The question was at which pressure the density of Mg2Zn3O5 (I-4m2) reaches 4.586 g/cm³, within 0.020 g/cm³. It was answered by calculations with MACE-MPA-0+D3(BJ) in MACE. Calculations are restricted to the settings 0, 3, 6 and 12 GPa, and no others can be run.

The search was started at 12 GPa, where 4.853 g/cm³ was obtained.

So far the value is too high. The next setting, 3 GPa, was picked on the side indicated by the fact that pressure raises the density, and it gave 4.585 g/cm³.

This agrees with the target of 4.586 g/cm³ within the tolerance. In total, two runs were made.

By interpolation between the runs, exactly 4.586 g/cm³ would be reached at about 3.03 GPa.